A search among crystals that contain gallium for a chosen formation energy

The task: among 13 crystals that contain gallium, find one with a formation energy of -1.7971 eV/atom, within 0.0600 eV/atom. Each candidate is calculated in turn with PBEsol in Quantum ESPRESSO. From earlier calculations, we already have the mean nearest-neighbour distance for each candidate:

```
candidate              mean nearest-neighbour distance (Å)
Hf2GaSi (Pmn2_1)                                      2.59
Y2GaAsN4 (Pm)                                         2.00
Sc3Ga2InN6 (Cm)                                       2.16
GaPd (P2_13)                                          2.53
YAl2GaO6 (R3)                                         1.93
Ga3As2P (P3m1)                                        2.40
AlGaPN (Cm)                                           2.05
GaAuRu2 (P4/mmm)                                      2.60
Y2Sc4GaInN8 (Fmm2)                                    2.19
NbVGa2Pb4O12 (I4/mmm)                                 2.07
Mg3GaN (Pm-3m)                                        2.31
ZrHf3Ga2 (Fmm2)                                       2.77
Al2GaNi2 (P3m1)                                       2.41
```

Among crystals that contain gallium, a larger mean nearest-neighbour distance mostly goes with a higher formation energy. Earlier results show this. We use it to pick the next candidate.

For Mg3GaN, the first candidate, the calculation gives -0.4253 eV/atom. Above target, so the search turns to a smaller mean nearest-neighbour distance. YAl2GaO6 has 1.93 Å and gives -2.8677 eV/atom. Linear estimate: mean nearest-neighbour distance near 2.10 Å. Of the remaining crystals, NbVGa2Pb4O12 is closest (2.07 Å). The calculation gives -1.8334 eV/atom. The result matches -1.7971 eV/atom within the tolerance. The search among the crystals stops here.